**Tuning the median optical transition energy of SnS2 (P6_3mc) through the pressure**

At which pressure does the median optical transition energy of SnS2 (P6_3mc) come to 6.567 eV, within 0.007 eV? This is determined here by calculations with HSE06+D3(BJ), carried out in VASP. The crystal structures used here had been relaxed beforehand with r2SCAN+D3(BJ). Runs can be performed at 0, 2, 4, 6 and 8 GPa, and at no settings in between.

At 0 GPa, the first calculation gives a value of 6.621 eV. The opening run sat at one end of the available settings, and the value it produced was too high. The remaining candidates all lie on one side, so 4 GPa comes next. Its result is 6.550 eV. Since the results at 0 GPa and 4 GPa bracket the target, 2 GPa is tried next and yields 6.572 eV. The result lies within the tolerance, and the search is complete after three runs.